Task: find the biaxial strain in the (0001) plane at which the density of Bi6Te5Se (P3m1) reaches 8.446 g/cm³, within 0.010 g/cm³. We answer this with PBE+D3(BJ) calculations in VASP. Pick the setting from this list: -3, -2, -1 and 0 %. Other values cannot be run.

The search starts at 0 %, with a result of 8.300 g/cm³.

The value so far is too low. Since stretching a crystal usually lowers its density, we move to -2 %. It gives 8.446 g/cm³. This is within the tolerance, so the search ends.